### How to pick, from crystals that contain niobium, a crystal with a chosen formation energy

Our question: among 11 crystals that contain niobium, which one has a formation energy of -1.2844 eV/atom, to within 0.1000 eV/atom? Each candidate is calculated separately with r2SCAN in VASP 6.6.1.

Each candidate's mean atomic mass is known in advance and appears in the table.

```
candidate         mean atomic mass (u)
Hf2NbMoO8 (C222)                 56.15
NbAl6W2 (C222)                   69.16
NbMo2N3 (P6_322)                 54.47
Nb2O5 (Cm)                       37.97
NbInO4 (Cmmm)                    45.29
Zr3Nb3C4 (P3m1)                  60.04
NbRh (Pmma)                      97.91
Nb15In (Pm-3m)                   94.28
Nb5MoN6 (P-6m2)                  53.71
Hf2TiNbO8 (Cm)                   52.15
Ti2Nb3N5 (C2/m)                  44.45
```

For crystals that contain niobium, earlier results suggest that a higher mean atomic mass usually goes with a higher formation energy. This helps us decide which candidate to try. Starting with NbInO4, we get a formation energy of -2.5005 eV/atom. To bring the value up toward the target, we try Zr3Nb3C4, with a higher mean atomic mass of 60.04 u. The result is -0.6541 eV/atom. A linear estimate from the last two results suggests a mean atomic mass of about 55.00 u. Among the crystals still left, NbMo2N3 is nearest, at 54.47 u. Its result is -0.7527 eV/atom. The result is above the target. Following the rule of thumb, we move to a lower mean atomic mass and choose Hf2TiNbO8 (52.15 u), which gives -3.4570 eV/atom. Too low. The next candidate should have a higher mean atomic mass, so we take Nb5MoN6, at 53.71 u, and get -1.2183 eV/atom. We are now close enough to the target of -1.2844 eV/atom, and this crystal is the one we wanted.